This section looks for the biaxial strain in the (001) plane at which the minimum direct gap of Al2GaInO6 (Cm) comes to 2.680 eV (to within 0.006 eV). The calculations use LDA in SIESTA. The choice of settings is limited to -1, -0.5, 0, +0.5 and +1 %, and no further values can be calculated.

A first calculation at 0 % yields 2.649 eV.

The value is too low. A single run cannot tell us in which direction to move, so we try -1 % next, which gives 2.708 eV.

The last two points, joined by a straight line, reach the target at about -0.53 %. The closest available setting, -0.5 %, gives 2.679 eV.

The value lies inside the tolerance, so the search finishes with three runs.